The aim is to determine the shear strain between [001] and [100] at which the mean nearest-neighbour distance of Co3Pt2W5 (P4/mmm) reaches 2.5710 Å to within 0.0010 Å. The question is addressed through calculations with LDA in SIESTA. Runs were possible at 0, +1.5, +3 and +4.5 % only, and the discussion below is confined to these settings.

Beginning at 0 %, the first run returns 2.5948 Å. With the initial run placed at the end of the range and its result lying above the target, every remaining candidate setting lies on a single side. Of these, +3 % is taken next, and it gives 2.5789 Å.

From the last two runs, a linear estimate gives about +4.5 %. Of the available settings, +4.5 % lies closest, and it yields 2.5708 Å. This is sufficiently close to the target value of 2.5710 Å, and the search ends here.